**Looking through crystals of space group Cm for a wanted minimum direct gap**

The task is to pick out, from 14 crystals of space group Cm, a crystal whose minimum direct gap is 3.41 eV within 0.10 eV. Candidates are run one after another with PBEsol+D3 in SIESTA 5.4.2. Structures were relaxed beforehand with PBEsol. Candidates with their known mean atomic mass:

```
candidate    mean atomic mass (u)
AlGa3SbAs3                     73
MgZnCd2S4                      55
AlGaInAs3                      73
Al2GaN3                        28
AlGaSe3                        67
La3Al3N2O6                     44
Al5As4P                        47
AlGaS3                         39
Mg2Al3GaO8                     23
NaLiP2Se4                      51
Al3In3As2P4                    58
Al2GaAsP2                      43
Cd7HgTe8                      126
NaLiAs2Se4                     62
```

Earlier results for crystals of space group Cm show that those with a higher mean atomic mass mostly have a smaller minimum direct gap. Used this to choose the next candidate. Began with Al2GaAsP2 and got 1.60 eV. Since the last result is too low, tried Mg2Al3GaO8 (a lower mean atomic mass, 23 u) and got 3.36 eV. This is the crystal sought (target 3.41 eV). Search stopped after two runs.